## Step by step: choosing the pressure for a wanted lattice parameter c in HfTi2TaSi8 (Pm)

Here we want to know what pressure brings the lattice parameter c of HfTi2TaSi8 (Pm) to 7.0594 Å, within a tolerance of 0.0080 Å. Each step is a calculation with PET-MAD-S 1.6 using UPET. For this question, the allowed settings are 0, 2, 4, 6 and 8 GPa. A run at any other setting is not possible.

As a first run, we take 8 GPa. This gives 7.0271 Å. So far the value is too low. Since pressure usually shortens the lattice parameters, the next setting should lie on the side this points to, so we try 4 GPa. It gives 7.0988 Å. Next, we draw a straight line through the last two points. It meets the target near 6.2 GPa, so we run at 6 GPa, the closest setting, and get 7.0627 Å. Here the result matches the target of 7.0594 Å within the tolerance, and the search ends.